We search for the biaxial strain in the (0001) plane at which the strain normal to the plane of ScN (P6_3/mmc) reaches −0.64 % within 0.07 %, computing each run with LDA in ABINIT 10.8.3. Runs are possible only at -1.5, -0.75, +0.75 and +1.5 %, and the search therefore stays within this set.

We start at +0.75 % and obtain −0.33 %. The current value is too high. Since a crystal that is stretched in a plane usually gets thinner across it, the search moves to +1.5 %, which gives −0.66 %. This lies within the tolerance, and the search ends after two runs. Between the runs, linear interpolation puts the exact value of −0.64 % near +1.455 %.